### Target density for Ge11Pb5 (P3m1), varying the biaxial strain in the (0001) plane

This search looks for the biaxial strain in the (0001) plane that brings the density of Ge11Pb5 (P3m1) to 6.469 g/cm³, within 0.020 g/cm³, using r2SCAN in VASP 6.6.1. The settings open to us are limited to 0, +1, +2 and +3 %.

First run at 0 % gives 6.737 g/cm³. Next run: +2 %, chosen because the value is too high and stretching a crystal usually lowers its density. It gives 6.530 g/cm³. A linear estimate from the last two runs points to about +2.6 %. The closest available setting, +3 %, gives 6.429 g/cm³. Search ends without a match. 6.469 g/cm³ lies between the results of the neighbours +2 % and +3 %, yet both miss the tolerance. +3 % comes closest at 6.429 g/cm³, and linear interpolation puts the target near +2.6 %.